The question here is at which pressure the effective hole mass of CaF2 (fluorite) reaches 1.590 mₑ, within 0.010 mₑ, and we answer it with LDA calculations in SIESTA 5.4.2. The settings open to us are 0, 5, 10 and 20 GPa, and no runs are possible in between.

The search begins at 0 GPa, where the value is 1.786 mₑ. Since the extreme setting we began with gave a value that was too high, the search could only proceed in one direction. Running 5 GPa next gave 1.721 mₑ. The last step went the right way but not far enough, so the next run goes further, to 20 GPa. It gives 1.587 mₑ. The result is within the tolerance, which completes the search after three runs. By interpolation between the runs, exactly 1.590 mₑ corresponds to about 19.66 GPa.